### Search over biaxial strain in the (001) plane for the target minimum direct gap of HfSn3O8 (Cmmm)

The goal is the biaxial strain in the (001) plane that brings the minimum direct gap of HfSn3O8 (Cmmm) to 1.719 eV, with a tolerance of 0.007 eV. The runs use PBE in VASP 6.6.1. Only the settings -1.5, -1, -0.5 and 0 % are available for runs.

Starting at -0.5 %, the calculation gives 1.671 eV. Too low, and with only one run the right direction is unclear, so we probe -1.5 %, which returns 1.768 eV.

The last two runs, joined by a straight line, point to roughly -0.99 %. At -1 %, the nearest available setting, the result is 1.720 eV. The target of 1.719 eV is met within the tolerance, so no further run is needed.

For reference, the following table lists the runs described above in chronological order.

```
strain (%)  minimum direct gap (eV)
-0.5                          1.671
-1.5                          1.768
-1                            1.720
```